**Finding the biaxial strain in the (110) plane at which SiC (zinc blende) reached a chosen density**

For SiC (zinc blende), the biaxial strain in the (110) plane was varied to bring the density to 3.375 g/cm³, within 0.020 g/cm³. Each run was a PBEsol calculation in VASP. The only settings at which runs could be carried out were -3, -1.5, 0, +1.5 and +3 %.

The first setting tried was 0 %, and the result was 3.215 g/cm³. At this point the value was too low. From physics, stretching a crystal usually lowers its density. Following this, -1.5 % was run next and gave 3.297 g/cm³. From a straight line through the two most recent runs, the target lay at about -2.9 %. The next run was made at -3 %, the nearest available setting, and gave 3.380 g/cm³. The result was within the tolerance, and the search ended here after three runs.